The question is at which share of Si replaced by Ge the density of Si2N2O (Cmc2_1) comes to 3.267 g/cm³, within 0.090 g/cm³. It was answered by calculations with MACE-MPA-0 using MACE 0.3.16. The settings available for the runs are limited to 0, 25, 50, 75 and 100 %.

The search was begun at 50 %, where 3.633 g/cm³ was obtained. As the value was too high and the direction of change was not yet known, a second run was made at 0 %. It gave 2.728 g/cm³. According to a straight line through the two latest results, the target lies at about 30 %. At 25 %, the nearest possible setting, 3.209 g/cm³ was obtained. As this falls within the tolerance, no further settings were examined.